The task is to find, among 12 crystals of four elements, a crystal with an effective hole mass of 0.38 mₑ, within 0.03 mₑ. Candidates are calculated one after another with PW91 in ABINIT. Structural relaxation was carried out beforehand, with PBEsol.

The band gap of each candidate is known from earlier calculations and is listed in the following table.

```
candidate   structure  band gap (eV)
CsTlGe2Cl6     P4/mmm            0.6
CsRbGe2Cl6     P4/mmm            0.6
Mg2ZnCdSe4       P3m1            1.3
ScAlInN3         P3m1            1.7
Mg2ZnCdTe4       P3m1            1.2
MgZn2CdTe4         Cm            1.2
MgZn2CdSe4         Cm            1.3
ScGaInN3         P3m1            1.6
Mg2ZnCdS4        P3m1            2.0
ScAl2GaN4        P4mm            0.8
AlIn3As2P2         Cm            0.6
KNa2BiF6        Fm-3m            3.3
```

For crystals of four elements, earlier results indicate that a larger band gap mostly goes with a larger effective hole mass, and the choice of candidates is guided by this.

The calculation for ScAl2GaN4, the first candidate, yields 0.32 mₑ.

The value is below the target, which points to a larger band gap. Accordingly, Mg2ZnCdTe4 (band gap 1.2 eV) is calculated and gives 0.32 mₑ.

The result falls short of the target. The next candidate therefore has a larger band gap: Mg2ZnCdSe4 (1.3 eV), which gives 0.40 mₑ.

This crystal is therefore the one that was sought, and the search ends here.